### Pressure as a means to set the lattice parameter a of ZrTi3O8 (C2/m)

At which pressure does the lattice parameter a of ZrTi3O8 (C2/m) reach 9.16 Å, within 0.01 Å? We answer this with rigid-ion Morse calculations in LAMMPS. The accessible settings are restricted to 0, 3, 6 and 12 GPa.

At 3 GPa, the result is 9.20 Å.

The value is too high. Since pressure usually shortens the lattice parameters, the next setting is 6 GPa, which gives 9.15 Å.

This satisfies the tolerance, and the search is complete after two runs.

Interpolated, the setting for exactly 9.16 Å is about 5.40 GPa.